For Ge3Sn2C3 (P3m1), the pressure is varied until the volume per atom equals 15.672 Å³ within 0.070 Å³. Each run is a rev-vdW-DF2 calculation in Quantum ESPRESSO 7.5. Only the settings 0, 2, 4 and 6 GPa can be run.

At 6 GPa, the first result is 15.145 Å³. The current value is too low. Since pressure lowers the volume per atom, the next run uses 4 GPa. It gives 15.454 Å³.

Drawing a straight line through the last two points puts the target near 2.6 GPa. The run at 2 GPa, the closest available setting, gives 15.823 Å³. The results for the adjacent settings 2 GPa and 4 GPa enclose 15.672 Å³, yet each lies outside the tolerance. The closest result belongs to 2 GPa and amounts to 15.823 Å³. Joining the two results by a straight line gives an estimate of about 2.8 GPa for the target.

The table below lists every run described above, in order of execution.

| pressure (GPa) | volume per atom (Å³) |
|---|---|
| 6 | 15.145 |
| 4 | 15.454 |
| 2 | 15.823 |